# Matching a target volume per atom within crystals of three elements

Using PET-MAD-S 1.6 in UPET, we calculate the volume per atom of 11 crystals of three elements one by one until one reaches 8.852 Å³ within 0.900 Å³.

The following table lists the mean atomic mass, known beforehand for every candidate.

\begin{tabular}{lr}
\hline
candidate & mean atomic mass (u) \\
\hline
Al5InN6 (C2/m) & 27.81 \\
MgZnSe2 (Pmc2\_1) & 61.91 \\
HfPN3 (Amm2) & 50.30 \\
WMoO6 (Fm-3m) & 46.97 \\
Ta5MoC6 (P-3m1) & 89.40 \\
AlIn2Sb3 (Imm2) & 103.65 \\
Cs4ZnCl6 (Im-3m) & 73.61 \\
TiWO5 (Pm) & 44.53 \\
KCdF3 (cubic perovskite) & 41.70 \\
TiTaSi4 (P2\_1/m) & 56.86 \\
Si2GeSn (P3m1) & 61.88 \\
\hline
\end{tabular}

The search draws on earlier results for crystals of three elements, in which the volume per atom is mostly larger where the mean atomic mass is higher.

1. Our first calculation, on HfPN3, returns 14.245 Å³.
2. Since the value lies above the target, we choose a lower mean atomic mass and calculate KCdF3 (41.70 u), which gives 16.758 Å³.
3. Contrary to the rule of thumb, KCdF3 takes the value further from the target. The mean atomic mass alone does not decide the outcome, and we continue. Since the value lies above the target, we choose a lower mean atomic mass and calculate Al5InN6 (27.81 u), which gives 9.010 Å³.

This crystal is the one the search looks for, so it ends here.